The question addressed here is which share of Ag replaced by Cu gives AgBr (zinc blende) a volume per atom of 22.04 Å³, with a tolerance of 0.40 Å³. The answer is obtained from PBEsol calculations in the unnamed plane-wave code. The set of admissible settings is restricted to 0, 25, 50, 75 and 100 %.

The first run, at 50 %, gives 25.03 Å³.

The value exceeds the target, but one run alone does not indicate the direction of change. A second calculation at 100 % gives 21.77 Å³.

This is sufficiently close to 22.04 Å³, and the search concludes at this point.